### A target minimum direct gap among elemental crystals

Among 11 elemental crystals, which reaches a minimum direct gap of 2.67 eV to within 0.20 eV? Calculations with VASP 6.6.1 at the PBE level, one crystal at a time, decide it. From earlier calculations, the candidates have the following mean nearest-neighbour distances:

```
candidate  structure  mean nearest-neighbour distance (Å)
Si           diamond                               2.3680
C             I4/mmm                               1.5242
S             P3_121                               2.0713
Te            P3_121                               2.8912
Si             I-43m                               2.3569
C            diamond                               1.5474
Si          P4_32_12                               2.3770
Te            P3_221                               2.8914
Si              C2/m                               2.3491
Si              Cmcm                               2.3526
Ge          P4_32_12                               2.5183
```

For elemental crystals, earlier results mostly pair a larger mean nearest-neighbour distance with a smaller minimum direct gap, and this guides the search.

The first candidate is Si (C2/m), with a minimum direct gap of 0.53 eV.

Below the target, hence C (diamond) next, whose mean nearest-neighbour distance of 1.5474 Å is smaller. Result: 5.57 eV.

By a straight line through the last two results, the target lies at a mean nearest-neighbour distance of about 2.0087 Å. The closest remaining crystal, S (2.0713 Å), gives 2.61 eV.

The target, 2.67 eV, is met within tolerance, so the search ends with this crystal after three runs.